Using PBEsol in VASP, we calculate the band gap of 13 crystals that contain yttrium in sequence until one reaches 3.96 eV within 0.20 eV.

Below, each candidate is given with its mean nearest-neighbour distance from prior calculations.

```
candidate      structure  mean nearest-neighbour distance (Å)
YTaGa2As2           F222                               2.7235
SrYCo4C4            F222                               2.0530
YAl4Ga3N8             Pm                               1.9211
YAl3In2N6           P3m1                               2.1694
YPd3          Cu3Au type                               2.8691
YTaO4             P2_1/c                               2.0105
YTaW3Mo              R3m                               2.8244
YTaZnRe            F-43m                               2.8467
LuY3Si6N8O6           Cm                               1.7927
YHO2              Pmn2_1                               1.4623
Y3ScP4             Pm-3m                               2.7629
Y6AlGaCd2S14          P3                               2.4907
YScAl2O6            Imm2                               1.9345
```

Guided by earlier results for crystals that contain yttrium, in which the band gap is mostly smaller where the mean nearest-neighbour distance is larger, the search proceeds accordingly. For Y6AlGaCd2S14, the first candidate, the band gap comes out as 2.10 eV. This is too low, so a crystal with a smaller mean nearest-neighbour distance follows: YScAl2O6, with 1.9345 Å. It gives 3.83 eV. No further candidates need to be examined, since this crystal meets the tolerance.